Our aim was to locate the biaxial strain in the (100) plane at which Si2Ge3C7 (Cm) has a density of 4.50 g/cm³, allowing a deviation of 0.02 g/cm³, and we did this through a series of PBE calculations in VASP 6.6.1. Only the settings -1.2, 0, +1.2 and +2.4 % were available for runs, and no values between them have been computed.

The search opened with a run at 0 %, which gave 4.46 g/cm³.

The value obtained so far was too low, and since stretching a crystal usually lowers its density, the search moved to -1.2 %, which gave 4.56 g/cm³.

With the neighbouring settings -1.2 % and 0 % bracketing the target of 4.50 g/cm³ but neither result within the tolerance, the search concluded without success. Of the two, 0 % came nearest, at 4.46 g/cm³. Linear interpolation between them gives an estimate of about -0.5 %.